## The band gap of crystals that contain indium and the search for a target value

We look among 15 crystals that contain indium for one with a band gap of 4.0 eV, within 0.2 eV. The band gap is calculated with HISS in the unnamed code, one candidate after another. The geometries entering these calculations come from an earlier relaxation with r2SCAN.

The known values of the mean atomic mass for all candidates are collected in the table below.

\begin{tabular}{lrr}
\hline
candidate & structure & mean atomic mass (u) \\
\hline
Al2In2AsP3 & Amm2 & 56.43 \\
Al2GaInP4 & P3m1 & 45.30 \\
GaInS3 & P6\_3/mmc & 56.14 \\
Al3InBAs5 & R3m & 58.12 \\
ScInO3 & R32 & 41.55 \\
Ga3InAs2P2 & P3m1 & 66.97 \\
Al3GaInP5 & R3m & 42.04 \\
InCuSeS & Cc & 72.35 \\
In2CuPSe2 & I-4m2 & 80.35 \\
In6Sb5P & Pmm2 & 110.72 \\
Ga3In2As2P3 & R3m & 68.16 \\
In8Ag3Au & Pm-3m & 119.93 \\
Al3GaInAs5 & R3m & 64.01 \\
KMg2InS4 & I-42m & 41.35 \\
In2Ni3Sb & P6/mmm & 87.91 \\
\hline
\end{tabular}

For crystals that contain indium, earlier results indicate that the band gap is mostly smaller where the mean atomic mass is higher. The choice of candidates follows this trend.

Starting with GaInS3, we obtain a band gap of 1.4 eV. Too low. Following the rule of thumb, we move to a lower mean atomic mass and calculate KMg2InS4 (41.35 u), which gives 3.9 eV. With this value inside the tolerance, the search is complete after two runs, and this crystal is the one sought.